Screening crystals that contain tin by Young's modulus

This search looked for a Young's modulus of 40.5 GPa, within 6.0 GPa, among 12 crystals that contain tin. The Young's modulus was computed candidate by candidate with MACE-MPA-0 in MACE. The volume per atom of each candidate was known from earlier calculations and is listed below.

| candidate | volume per atom (Å³) |
|---|---|
| CdCu2SnSe2S2 (Fmm2) | 23.463 |
| BaHf2SnO6 (P4/mmm) | 14.570 |
| AgSnBO4 (I-4) | 13.912 |
| HfZnCdSnO6 (R3) | 12.382 |
| NaSn3 (Cu3Au type) | 26.574 |
| Si5Sn2C (Cm) | 20.219 |
| Zr2SiSnO8 (P-1) | 11.667 |
| Ba2ZrSnO6 (P4/mmm) | 15.049 |
| Sn5C3 (P-43m) | 20.359 |
| CuAu3Sn4 (P-3m1) | 22.728 |
| Ge7Sn (P3m1) | 24.875 |
| K3Ba2NaSn2O8 (P1) | 17.889 |

For crystals that contain tin, earlier results indicated that the Young's modulus was mostly lower when the volume per atom was larger. Candidates were picked on that basis. For Zr2SiSnO8, the first candidate, the result was 253.7 GPa. Above target, so the search moved to a larger volume per atom: Ge7Sn (24.875 Å³) gave 89.2 GPa. Too high. A larger volume per atom was sought, and NaSn3, at 26.574 Å³, gave 36.7 GPa. It matched 40.5 GPa within the tolerance, which identified it as the crystal looked for. The search took three runs.